For PbTiO3 (P4mm), the biaxial strain in the (001) plane is sought at which the minimum direct gap equals 3.04 eV within a tolerance of 0.02 eV. The minimum direct gap is calculated with HSEsol using VASP 6.6.1. Prior to these calculations, the structures had been relaxed with PBEsol. Calculations are available only at 0, +0.8, +1.6 and +2.4 %.

At 0 %, the starting point, the calculation gives 3.46 eV.

A value that is too high at the very edge of the range leaves only one direction open. Accordingly, +1.6 % is tried next, with a result of 3.09 eV.

The direction of the last step was correct, but its size was not sufficient. A run further on, at +2.4 %, yields 2.98 eV.

The search ends without a setting that satisfies the tolerance. Settings +1.6 % and +2.4 % are neighbours, and the target of 3.04 eV lies between their results. Of these, +1.6 % comes closest, at 3.09 eV. Interpolating linearly, the target would be reached near +1.96 %.